**Finding the biaxial strain in the (0001) plane at which GaAlN2 (P3m1) reaches a target mean nearest-neighbour distance**

The question: at which biaxial strain in the (0001) plane does the mean nearest-neighbour distance of GaAlN2 (P3m1) reach 1.9376 Å, within 0.0020 Å? We answer it with optB88-vdW calculations in CP2K. Only -2.4, -1.2, 0, +1.2 and +2.4 % can be used as settings.

We start at 0 %. The result is 1.9203 Å. The value so far is too low. Since stretching a crystal usually moves its atoms apart, the next setting is +1.2 %. It gives 1.9294 Å. A straight line through the last two runs reaches the target at about +2.3 %. The nearest available setting is +2.4 %. It gives 1.9382 Å. Result: +2.4 %, with 1.9382 Å. That meets the target. Runs used: three runs.

The table sums up the runs. The rows follow the order of calculation.

```
strain (%),mean nearest-neighbour distance (Å)
0,1.9203
1.2,1.9294
2.4,1.9382
```